For Si7Ge3 (Cm), the biaxial strain in the (100) plane that gives a volume per atom of 22.1 Å³, within 0.1 Å³, is sought with PBE calculations in GPAW 26.7.0. The search is limited to runs at -2, -1, 0, +1 and +2 %.

Starting at 0 % gives 21.4 Å³.

It is known that stretching a crystal usually gives it more volume. With the current value too low, the next setting is +1 %, giving 21.8 Å³.

A straight line through the last two runs reaches the target at about +1.7 %. The nearest available setting, +2 %, gives 22.1 Å³.

This is within tolerance of the target, 22.1 Å³, and the search ends after three runs.